Exercise: find the biaxial strain in the (0001) plane for which the in-plane stress of Co3RuSi4 (R3) equals −3.687 GPa to within 0.800 GPa. We use MACE-MPA-0, as implemented in MACE. The calculations are limited to the settings -2, -1, +1 and +2 %.

A first calculation at +2 % yields 7.427 GPa. Physics helps here: more stretching needs more tensile stress. The current value is too high. So we move to +1 %. Its result is 3.884 GPa.

A linear estimate from the last two runs gives about −1.1 %. The nearest setting we can use is −1 %. There the value is −4.218 GPa. This lies within the tolerance, so we are done.

The table below lists all runs described above. They appear in the order in which they were made.

<table>
<tr><th>strain (%)</th><th>in-plane stress (GPa)</th></tr>
<tr><td>2</td><td>7.427</td></tr>
<tr><td>1</td><td>3.884</td></tr>
<tr><td>−1</td><td>−4.218</td></tr>
</table>